Calculations with PET-OMat-S in UPET were used to find the biaxial strain in the (010) plane that brings the mean nearest-neighbour distance of Ga2AsP (Cm) to 2.4374 Å within 0.0020 Å. Calculations are available only at 0, +1, +2 and +3 %.

Starting at 0 %, the calculation gives 2.4109 Å. The value obtained so far is too low, and stretching a crystal usually moves its atoms apart. The search therefore moved to +1 %, where the result is 2.4245 Å. The last two results, connected by a straight line, meet the target at about +1.9 %. At +2 %, the closest available setting, the result is 2.4360 Å. This is within the tolerance, and the search ends after three runs.